**On the isotropic strain required for a given band gap of BeTe (zinc blende)**

For BeTe (zinc blende), the isotropic strain is sought at which the band gap comes to 1.72 eV, within 0.02 eV. Each run is a calculation with PBEsol in the unnamed code. The set of settings at which calculations were possible is limited to -3, -2.5, -2, -1.5, -1, -0.5, 0, +0.5, +1, +2, +2.5 and +3 %.

Calculated at 0 %, the value is 1.84 eV. The value lies above the target. To establish the direction in which to proceed, a second run is made at +3 %, with the result 2.04 eV.

On a linear estimate from the last two points, the target should be reached at roughly −1.80 %. At −2 %, the nearest setting available, the calculation gives 1.68 eV. A straight line through the last two results reaches the target at about −1.44 %. The nearest available setting is −1.5 %, which gives 1.72 eV. This lies within the tolerance around the target of 1.72 eV, and the search ends after four runs.